Search over biaxial strain in the (001) plane for a target strain normal to the plane of TaNbO5 (Pmn2_1)

Runs with PET-OMat-S in UPET 0.3.1 were carried out on TaNbO5 (Pmn2_1) to find the biaxial strain in the (001) plane that gives a strain normal to the plane of -1.120 %, within 0.300 %. For this question, results can be obtained at -3, -1.5, +1.5 and +3 % only.

A first run was made at -1.5 %, giving 1.380 %. The result so far is too high. Given that a crystal that is stretched in a plane usually gets thinner across it, the appropriate next setting is +1.5 %, and the value obtained with it is -1.284 %. The result lies within the tolerance of the target, and no further runs are made. In total, two runs were required. The setting that would give exactly -1.120 % is estimated at about +1.32 % by interpolation between the runs.